Which of the crystals of space group P-3m1 that contain tellurium comes closest to the wanted elastic constant C12

We want to find, among 12 crystals of space group P-3m1 that contain tellurium, one whose elastic constant C12 is 18.22 GPa to within 2.00 GPa. Each candidate is calculated in turn with PBEsol in VASP 6.6.1. From previous calculations we already know the mean nearest-neighbour distance of each candidate. These values are listed here.

| candidate | mean nearest-neighbour distance (Å) |
|---|---|
| SrCa2Te3 | 3.1830 |
| Zn3TeSe2 | 2.6650 |
| Pb3TeSe2 | 3.0830 |
| Hf2TeN2 | 2.3146 |
| MgZn2Te3 | 2.8565 |
| ZnPb2Te3 | 3.0433 |
| Mg3TeSe2 | 2.7815 |
| ZnCoTe2 | 2.6181 |
| Ca2MgTe3 | 3.0574 |
| Ge2PbTe3 | 3.0091 |
| Pb3Te2S | 3.0953 |
| In3Te2S | 2.9335 |

The choice is guided by a pattern seen in earlier results for crystals of space group P-3m1 that contain tellurium: a larger mean nearest-neighbour distance mostly comes with a lower elastic constant C12.

Starting with Ca2MgTe3, the elastic constant C12 is 25.44 GPa. Because the result is too high, we choose Pb3Te2S next, whose mean nearest-neighbour distance of 3.0953 Å is larger. Its value is 25.24 GPa. That is too high, so a crystal with a larger mean nearest-neighbour distance is next: SrCa2Te3, whose mean nearest-neighbour distance is 3.1830 Å. It gives 20.22 GPa. This crystal meets the tolerance, and the search closes after three runs.